# In-plane stress of IrRu3O8 (C2/m) as a function of biaxial strain in the (001) plane

At which biaxial strain in the (001) plane does the in-plane stress of IrRu3O8 (C2/m) reach -1.870 GPa, within 0.400 GPa? Calculations with GFN1-xTB in tblite answer this question. Calculations can only be run at -1.5, -0.75, +0.75 and +1.5 %.

Starting at +1.5 %, the calculation yields 3.426 GPa.

Because more stretching needs more tensile stress, a value that is too high calls for a move toward +0.75 %. The run there gives 1.742 GPa.

From a linear estimate through the last two runs, the target lies at about -0.86 %. The closest setting, -0.75 %, gives -1.813 GPa.

That is close enough to -1.870 GPa, so the search stops after three runs.

For reference, the complete set of runs is tabulated here in chronological order.

```
strain (%)  in-plane stress (GPa)
1.5                         3.426
0.75                        1.742
-0.75                      -1.813
```